This section determines the biaxial strain in the (001) plane for which V4GaS8 (F-43m) has a mean nearest-neighbour distance of 2.252 Å, with a tolerance of 0.001 Å. The calculations were done with UPET at the PET-OMAD-S level. Only the settings -1.5, -0.75, 0, +0.75 and +1.5 % can be run.

The search starts at 0 %, with a result of 2.259 Å.

Stretching a crystal usually moves its atoms apart, and the value so far is too high. The next run accordingly uses -1.5 % and yields 2.251 Å.

This is within the tolerance, and the search ends.

Interpolated between the calculated settings, the point at which the value equals 2.252 Å lies at about -1.313 %.